At what share of Hg replaced by Mg does the band gap of HgTe (zinc blende) reach 1.11 eV, within 0.10 eV? Calculations with HSE06 in VASP 6.6.1 answer this. No setting other than 0, 25, 50, 75 and 100 % is open for a run.

The search starts at 75 %. The result there is 1.95 eV. Too high. A single run cannot show the direction, so 100 % is tried next. It gives 3.26 eV. A linear estimate from the last two runs puts the target near 59 %. The run is made at 50 %, the closest available setting. The result is 1.36 eV. Not far enough yet. The next setting is 0 %, further in the same direction. It gives 0.00 eV. Between 0 % and 50 % the value crosses the target. 25 % is chosen from that interval. The result there is 0.70 eV. The search ends without a match. The target of 1.11 eV falls between the results for the neighbouring settings 25 % and 50 %. Neither result is within the tolerance. The best is 50 %, with 1.36 eV. A straight line between them would reach the target at about 41 %.